The task is to tune the biaxial strain in the (110) plane for ZrGeO4 (I-4m2) until its band gap is 3.09 eV, give or take 0.02 eV. Each run is a PBEsol calculation in GPAW. Only -1.5, 0, +1.5 and +3 % can be used as settings.

The first run is at +1.5 %. It gives 2.94 eV.

Too low. With one point the direction is unclear. A second run at -1.5 % gives 3.09 eV.

The tolerance is met, and no further run is needed.